For Ge2Sn2Se3S (Pm), the pressure is sought at which the mean nearest-neighbour distance equals 2.5784 Å within 0.0010 Å. The search uses r2SCAN+rVV10 as implemented in VASP. Calculations can be run only at the following settings: 0, 1.5, 3 and 4.5 GPa.

At 3 GPa, the starting point, the result is 2.5699 Å.

The value so far is too low. Since pressure usually brings the atoms closer together, the next setting lies on the side this indicates, and 1.5 GPa gives 2.5755 Å.

The step helped but fell short, and so 0 GPa, beyond it, is tried next. It gives 2.5805 Å.

Linear interpolation between the results for 0 GPa and 1.5 GPa reaches the target of 2.5784 Å at about 0.6 GPa, which is not an available setting. Neither neighbour lies within tolerance, and the nearer result is that of 0 GPa, at 2.5805 Å.